**A search through crystals that contain aluminium for a wanted elastic constant C33**

Which of 16 crystals that contain aluminium has an elastic constant C33 of 309 GPa, within 9 GPa? To answer this, the elastic constant C33 was calculated one candidate at a time using SevenNet-l3i5 in SevenNet 0.13.0. For each of the candidates, the volume per atom had already been calculated previously, and the values are listed below.

```
candidate      structure  volume per atom (Å³)
ScAlO3                R3                 10.64
AlAg2             I4/mmm                 17.12
AlCuAu2            I-4m2                 15.80
AlGa3Sb3P           P3m1                 27.33
Sc3AlO6               R3                 11.08
Al3AsPN             P3m1                 17.94
TiAl5CoMo         P4/mmm                 14.76
Al4CoAg             R-3m                 17.21
Al5Co             I4/mcm                 15.56
Al3AgAs2Se2        P-4m2                 24.58
Zr10AlCd6Sn        P-31m                 21.98
AlInO3               R32                 10.90
Al2CdGeO6             R3                 10.02
Mn2AlInCd2Cu2       P4mm                 15.98
TiAl4C4            P-3m1                 11.29
La3AlO6              R32                 15.65
```

The choice of candidates was guided by earlier results for crystals that contain aluminium, which show that those with a larger volume per atom mostly have a lower elastic constant C33.

1. The search begins with La3AlO6, for which the calculation gives 141 GPa.
2. Since the result is too low, I chose a crystal with a smaller volume per atom next, namely Al2CdGeO6 (10.02 Å³), and it gives 313 GPa.

This value is sufficiently close to the target, so this crystal is the one the search was aiming for.